The objective is to find, among 9 single layers, a crystal whose electron affinity is 5.740 eV within 0.070 eV. Each candidate is calculated separately with vdW-DF-cx in SIESTA 5.4.2. The geometries were taken from an earlier relaxation with r2SCAN+D3(BJ).

The candidates and their band gap, as obtained in earlier calculations, are listed in the table below.

| candidate | band gap (eV) |
|---|---|
| Hf4Se3S5 | 0.9 |
| In6Se5S | 1.7 |
| Zr3Hf2S10 | 1.1 |
| HfSn2SeS5 | 0.7 |
| BiSb5Te9 | 0.8 |
| Hf2Se3S | 0.7 |
| ZrHf2Se2S4 | 0.9 |
| GaSe | 2.2 |
| AlTe | 2.0 |

Earlier results for single layers show that those with a larger band gap mostly have a smaller electron affinity. This guides the choice of the next candidate.

The initial candidate is GaSe, which gives 3.507 eV. Since the result falls short of the target, the next candidate should have a smaller band gap. This is HfSn2SeS5 (0.7 eV), which gives 5.700 eV. This is the crystal in question, and no further candidates are examined.